For Zn2Cd4Te5Se (Pmm2), the biaxial strain in the (010) plane is varied until the band gap lies within 0.01 eV of 0.45 eV. The band gap at each setting is calculated with LDA in SIESTA. All calculations used structures relaxed beforehand with r2SCAN. Runs are available only at 0, +0.8, +1.6 and +2.4 %.

The search starts at 0 %, where the value is 0.54 eV. The first result, obtained at the outermost setting, exceeds the target. All remaining settings therefore lie in one direction, and the next run, with +0.8 %, gives 0.45 eV. The search is complete after two runs, since this value is within the tolerance.